Finding the isotropic strain that gives HfN (rock salt) the wanted volume per atom

Let's find which isotropic strain brings the volume per atom of HfN (rock salt) to 11.9 Å³, within 0.1 Å³. The calculations use r2SCAN in the unnamed plane-wave code. We can only run the calculation at a fixed set of settings, namely -5.99, -3.93, 0, +0.33 and +0.9 %.

Our first setting is 0 %, and it gives 11.6 Å³.

The current value is too low. It is known that a stretched lattice has more volume per atom. Following that, the next setting is +0.9 %, with a result of 11.9 Å³. That meets the target of 11.9 Å³ within the tolerance. The search took two runs in total.